At which pressure does HfO2 (fluorite) reach a volume per atom of 10.648 Å³, within 0.020 Å³? Runs with PBE in Quantum ESPRESSO 7.5 answer this. Runs are possible only at 0, 3, 6 and 9 GPa.

Run 1: 0 GPa, result 11.004 Å³. As pressure lowers the volume per atom, a value that is too high calls for a step toward 3 GPa. That run gives 10.875 Å³.

A straight line through the last two runs reaches the target near 8.3 GPa. Nearest available setting 9 GPa gives 10.637 Å³. This is within tolerance of the target, so the search ends.

The table below lists every run from this entry in order of execution.

\begin{tabular}{lr}
\hline
pressure (GPa) & volume per atom (Å³) \\
\hline
0 & 11.004 \\
3 & 10.875 \\
9 & 10.637 \\
\hline
\end{tabular}